**Required pressure for a given density of TiWN2 (R-3m)**

I need the pressure at which TiWN2 (R-3m) has a density of 11.19 g/cm³, with a tolerance of 0.01 g/cm³. To find it I ran PBEsol calculations in VASP at several settings. I can run the calculation at 0, 1.5, 3 and 6 GPa and at no other setting.

At 6 GPa the result is 11.39 g/cm³.

Status: the value is too high. From physics, pressure raises the density. I therefore ran 1.5 GPa next, which returned 11.25 g/cm³.

From the last two runs, a linear estimate points to about −0.4 GPa, so I chose 0 GPa as the nearest available setting. It gives 11.20 g/cm³.

This is close enough to the target of 11.19 g/cm³, and the search ends after three runs.